A target band gap among crystals of space group R3m

To find which of 11 crystals of space group R3m has a band gap of 2.313 eV within 0.090 eV, we run BLYP calculations in SIESTA, one candidate at a time. Before these calculations, all structures were relaxed with r2SCAN. We already know the mean atomic mass of each candidate, collected in the table below.

| candidate | mean atomic mass (u) |
|---|---|
| MgFe4NiO8 | 31.0 |
| B2SbAs | 54.6 |
| B2SbN | 39.3 |
| SiC | 20.0 |
| ZrHf2GeO8 | 54.1 |
| Cd5Se2S3 | 81.6 |
| Sc3HfIr8 | 154.3 |
| AlGa2In2Sb5 | 100.5 |
| ZrHf2TiO8 | 52.0 |
| Sc3HfCu8 | 68.5 |
| ScGe3H3O6 | 27.8 |

Earlier results for crystals of space group R3m show that those with a higher mean atomic mass mostly have a smaller band gap, which helps guide the choice here.

Starting with Cd5Se2S3, the calculation gives 0.847 eV.

The value falls short, so we move to ScGe3H3O6, with a lower mean atomic mass of 27.8 u, and obtain 2.027 eV.

The last result is too low, which points to a crystal with a lower mean atomic mass. For SiC, with 20.0 u, we get 2.263 eV.

It therefore matches the target of 2.313 eV, and the search is complete.